Among 13 crystals that contain lithium, a band gap of 12.040 eV, within 0.300 eV, is sought. Each candidate is calculated in turn with G0W0@PBE in VASP. Before these calculations, each structure was relaxed with r2SCAN. The mean atomic mass of each candidate is already known:

```
candidate  structure  mean atomic mass (u)
CaLiP          P-62m                 26.00
Li6SbAs       P4/mmm                 29.79
LiInTe2        I-42d                 94.24
Li2CuSb        F-43m                 49.80
LiCl        wurtzite                 21.20
Li2SiO3       Cmc2_1                 14.99
Li3Sb         I4/mmm                 35.65
Li2ScSbS4       C2/m                 38.60
LiCl       CsCl type                 21.20
Na3LiCl4       Pm-3m                 27.21
LiBr       rock salt                 43.42
LiF        CsCl type                 12.97
Li9Bi2Sb        Immm                 50.18
```

The choice is guided by earlier results for crystals that contain lithium: a higher mean atomic mass usually comes with a smaller band gap. Li6SbAs is calculated first and gives 1.464 eV. The value lies below the target, so LiF is chosen for its lower mean atomic mass, 12.97 u. It yields 12.025 eV. That is close enough to the target, and this crystal is the one looked for.